Here we go through 9 crystals that contain niobium, calculating the density of states near the Fermi level of one at a time with AM05 in VASP, until one reaches 0.481 states/eV per atom within 0.020 states/eV per atom. All calculations start from structures relaxed with r2SCAN.

Each candidate's mean atomic mass is available in advance, as listed below.

<table>
<tr><th>candidate</th><th>structure</th><th>mean atomic mass (u)</th></tr>
<tr><td>Nb5CN4</td><td>R-3m</td><td>53.3</td></tr>
<tr><td>YNbCoAu</td><td>Amm2</td><td>109.4</td></tr>
<tr><td>TiNbN2</td><td>P4/mmm</td><td>42.2</td></tr>
<tr><td>NbAlC</td><td>R3m</td><td>44.0</td></tr>
<tr><td>NbNi3</td><td>I4/mmm</td><td>67.2</td></tr>
<tr><td>Nb2AlN</td><td>P6_3/mmc</td><td>56.7</td></tr>
<tr><td>KSrNbSbO6</td><td>F-43m</td><td>43.7</td></tr>
<tr><td>Nb3C2</td><td>P6_3/mmc</td><td>60.5</td></tr>
<tr><td>TaNb2Al2W3</td><td>C2</td><td>121.5</td></tr>
</table>

In earlier results for crystals that contain niobium, a higher mean atomic mass usually came with a higher density of states near the Fermi level. The search makes use of this. First we calculate Nb3C2 and obtain 0.703 states/eV per atom. Since the value is too high, we move to TiNbN2, which has a lower mean atomic mass (42.2 u). The result is 0.479 states/eV per atom. The search ends here, since this crystal is the one sought.